Thickness of a film with (10-10) faces required for a chosen electron affinity in InSb (wurtzite)

The aim is to find the thickness of a film with (10-10) faces at which InSb (wurtzite) has an electron affinity of 4.153 eV to within 0.020 eV, using PBEsol in GPAW. Only 4, 8, 12 and 15.9 Å can be used as settings for the runs.

The run at 8 Å comes out at 3.939 eV. This falls short of the target. To find the direction, a second run at 4 Å was needed, and it gives 3.731 eV. The result moved away from the target, so the next run is at 15.9 Å, in the opposite direction, giving 4.143 eV. That is within the tolerance of the target, so the search stops here.

The runs described above are listed below in the order in which they were carried out.

```
thickness (Å)  electron affinity (eV)
8                               3.939
4                               3.731
15.9                            4.143
```